To find a minimum direct gap of 4.5 eV, within 0.1 eV, among 11 crystals that contain silicon, we calculate the minimum direct gap of single candidates in turn, with WC in SIESTA 5.4.2. Before these calculations, the structures were relaxed with a different method, r2SCAN.

The table below lists the mean atomic mass of each candidate, which is already known.

```
candidate          mean atomic mass (u)
ZnCdSiGeO6 (R3)                    37.4
Si4GeSnN8 (Pm)                     29.7
MgZn2CdSi2O8 (C2)                  32.3
KScSiO4 (P6_3)                     25.2
HfSiSn2O8 (P2)                     47.7
SiGeSn2O8 (Cmmm)                   38.8
Si5Sn (P2_1/m)                     43.2
SiSn2PbO8 (P2)                     50.1
HfSiC2 (P3m1)                      57.6
Sr2Si (Pnma)                       67.8
Si7Ge (Pm)                         33.7
```

We let earlier results for crystals that contain silicon guide the choice. In those, a higher mean atomic mass mostly came with a smaller minimum direct gap. Our first candidate, Si7Ge, has a minimum direct gap of 0.3 eV. We fall short of the target, so the next candidate is KScSiO4, with a lower mean atomic mass of 25.2 u. Its result is 4.5 eV. This value is within the tolerance, so this crystal is the one we wanted.